For 10 crystals of space group Cm I look for a band gap of 0.948 eV, allowing 0.040 eV. The band gap is calculated in VASP with HSE06+D3(BJ), one candidate after another. Before these calculations I relaxed the crystal structures with a different method, PBE+D3(BJ).

The table below gives the known mean atomic mass of all candidates.

```
candidate     mean atomic mass (u)
Sb4Te3S3                        97
Bi3SbTe6                       151
BiSbS3                          85
Bi2Sb2Te3Se3                   128
In2TeSe                        109
Bi2As2Te3Se3                   119
In4TeSe2S                       97
In2SeS                          85
Sn3Se2S4                        71
CdSn5O6                         67
```

In earlier results for crystals of space group Cm, crystals with a higher mean atomic mass mostly had a smaller band gap. I rely on this when picking the next candidate. Beginning with Bi2Sb2Te3Se3, I get 0.371 eV. To bring the value up I take In4TeSe2S, whose mean atomic mass of 97 u is lower. It yields 0.941 eV. This is the crystal I was looking for.